At which biaxial strain in the (010) plane does Mg2ZnO3 (Immm) attain a minimum direct gap of 3.626 eV within 0.006 eV? I address this question with PBEsol in VASP 6.6.1. Only the settings -2.4, -1.6, -0.8 and 0 % could be computed, so the answer has to be chosen from among them.

I begin at 0 %, where I find 3.515 eV.

My first result, obtained at one limit of the settings, was below the target. With only one direction left to explore, I ran −0.8 % next and obtained 3.580 eV.

Drawing a straight line through the two most recent results, I place the target at about −1.37 %. The calculation at −1.6 %, the closest setting available, yields 3.613 eV.

Since the previous step went the right way but not far enough, the next run is at −2.4 %. The result is 3.642 eV.

I could not find a setting that reaches 3.626 eV within the tolerance. The neighbouring settings −2.4 % and −1.6 % bracket the target, yet both miss it. I report −1.6 % as the closest, at 3.613 eV, and a straight line between the two results crosses the target at roughly −1.96 %.